**Which of the crystals that contain silicon meets a target mean nearest-neighbour distance**

One at a time, 10 crystals that contain silicon are calculated with MACE-MPA-0 in MACE until one reaches a mean nearest-neighbour distance of 2.4397 Å, within 0.0300 Å.

For guidance, the mean atomic mass of each candidate is given here.

<table>
<tr><th>candidate</th><th>mean atomic mass (u)</th></tr>
<tr><td>LaNiSi2 (Cmcm)</td><td>63</td></tr>
<tr><td>NiPd2Si6 (Immm)</td><td>49</td></tr>
<tr><td>Si8GeSn3 (Cm)</td><td>54</td></tr>
<tr><td>SiSn7 (Cm)</td><td>107</td></tr>
<tr><td>AlCo2Si2 (P-3m1)</td><td>40</td></tr>
<tr><td>SiO2 (P6_222)</td><td>20</td></tr>
<tr><td>HfSi2Ge3N8 (Pm)</td><td>40</td></tr>
<tr><td>Mo3Si4Ge2 (C2)</td><td>61</td></tr>
<tr><td>Ti2NiMoSi4 (Pm)</td><td>45</td></tr>
<tr><td>Si3GeSn2 (Imm2)</td><td>66</td></tr>
</table>

Among crystals that contain silicon, earlier results link a higher mean atomic mass to a larger mean nearest-neighbour distance in most cases. The search uses this. Candidate one is LaNiSi2, at 2.5443 Å. Too high, so the search moves to a lower mean atomic mass and takes Si8GeSn3 (54 u), which yields 2.4395 Å. This is the crystal the search was looking for.